**Target pressure for ZnF2 (rutile): search over uniaxial strain along z**

Goal: a pressure of -1.32 GPa for ZnF2 (rutile), within 0.10 GPa, by varying the uniaxial strain along z. All runs use PBE in the unnamed plane-wave code. Calculations can be run at +0.6, +1.2, +1.8, +2.4 and +3 % and at no other settings.

The search starts at +2.4 % with a result of -2.58 GPa.

So far the value is too low. Given that stretching a crystal lowers the pressure in it, +1.2 % is run next and produces -1.33 GPa. This is within the tolerance, so the search ends.